The target is a mean nearest-neighbour distance of 2.056 Å for BeS (wurtzite), within 0.001 Å. The setting to vary is the thickness of a film with (10-10) faces. Each run uses SevenNet-l3i5 in SevenNet. The available settings are 8.9, 11.8, 14.8 and 17.7 Å. No others can be used.

First run: at 11.8 Å, the value is 2.069 Å. Too high. A single run cannot show the direction. The next run is at 17.7 Å. It yields 2.081 Å. The step made things worse. We go the other way, to 8.9 Å. This gives 2.056 Å. The target of 2.056 Å is met within the tolerance. The search stops here.